Among 14 crystals that contain gallium, we look for a maximum zone-centre phonon frequency without LO shift of 754.0 cm⁻¹ within 20.0 cm⁻¹. Candidates are run one after another, with SevenNet-l3i5 in SevenNet. We already have the bulk modulus of every candidate from earlier calculations. The table shows them.

| candidate | bulk modulus (GPa) |
|---|---|
| GaHgSbSe (R3m) | 34 |
| YSc6GaN8 (Pm) | 187 |
| MgGaHC (P4/mmm) | 134 |
| AlGa3Ag4Te8 (C2) | 39 |
| Ga3In2N5 (C2) | 152 |
| GaP (zinc blende) | 73 |
| GaW4Se8 (F-43m) | 81 |
| AlGa3In2N6 (P3m1) | 153 |
| GaInBAs3 (P3m1) | 57 |
| CaGaO (P4/nmm) | 79 |
| GaB2SbP2 (P3m1) | 88 |
| YAl2GaN4 (P2/m) | 214 |
| NbGaO4 (P2/c) | 185 |
| YScGaN3 (P3m1) | 187 |

In crystals that contain gallium, a higher maximum zone-centre phonon frequency without LO shift mostly goes with a higher bulk modulus, according to earlier results. This guides the search.

We start with GaInBAs3, which gives 619.6 cm⁻¹. That falls short. A higher bulk modulus should help, so we take GaB2SbP2 with 88 GPa. It yields 646.1 cm⁻¹. A line through the last two points suggests a bulk modulus of roughly 214 GPa. Among those left, YAl2GaN4 is closest at 214 GPa and gives 753.7 cm⁻¹. The result meets the target of 754.0 cm⁻¹, so this is our crystal.